Using PET-OMAD-S in UPET 0.3.1, we look for the strain along [100] under uniaxial stress at which Zn5CdO6 (Cm) reaches a volume per atom of 12.48 Å³, allowing a deviation of 0.01 Å³. The calculations can only be run at the following settings: -2, -1, 0, +1 and +2 %.

At 0 %, the starting point, the result is 12.45 Å³.

As stretching a crystal usually gives it more volume, and the present value is too low, the search moves towards +1 %. With this setting we obtain 12.48 Å³.

This is within the tolerance of the target, so the search ends here.